Using PET-OMat-S in UPET 0.3.1, I look for the biaxial strain in the (010) plane at which Sn4TeSe3 (Cmmm) reaches a strain normal to the plane of −0.245 %, within 0.040 %. Available settings: -2.4, -1.2, +1.2 and +2.4 %. Calculations at other settings are not possible.

I start at +2.4 % and obtain −0.449 %. So far the result is too low. Because a crystal that is stretched in a plane usually gets thinner across it, the next run used −1.2 %. It gives 0.174 %. Fitting a straight line to the last two runs, I expect the target near +1.2 %. The run at +1.2 %, the nearest option, gives −0.233 %. The value is close enough to −0.245 %, so I end the search after three runs.